Biaxial strain in the (001) plane needed for a given band gap in BaI2 (Pnma)

Calculations with PBE0@PBE, run in GPAW 26.7.0, were used to find the biaxial strain in the (001) plane that brings the band gap of BaI2 (Pnma) to 5.28 eV, allowing a deviation of 0.01 eV. Atomic positions and cells were taken from a prior relaxation with PBE. For this question the available runs cover 0, +1.5, +3 and +4.5 % only.

The first run, at 0 %, gives 5.19 eV.

The opening run sat at the end of the available range and fell short of the target. Only one direction is left to try, so +1.5 % follows, with a result of 5.24 eV.

Taking a straight line through the previous two runs, the target falls at about +2.7 %, and the closest setting that can be used, +3 %, produces 5.26 eV.

A linear estimate from the last two results puts the target near +4.5 %, so the next run is at +4.5 %, the closest setting available, and gives 5.28 eV.

With this the result falls inside the tolerance, so no further runs are needed.